The volume per atom of LiTaO3 (R-3c) is to be brought to 10.553 Å³, within 0.009 Å³, by choosing the strain along [0001] under uniaxial stress. PBEsol calculations in the unnamed plane-wave code are used. Calculations are available only at -2, -1, 0, +1 and +2 %.

The first run is made at 0 %. The result is 10.598 Å³. The last result was too high. In general, stretching a crystal usually gives it more volume. This led to -1 % as the next setting, with a result of 10.553 Å³. This is within the tolerance, and the search ended.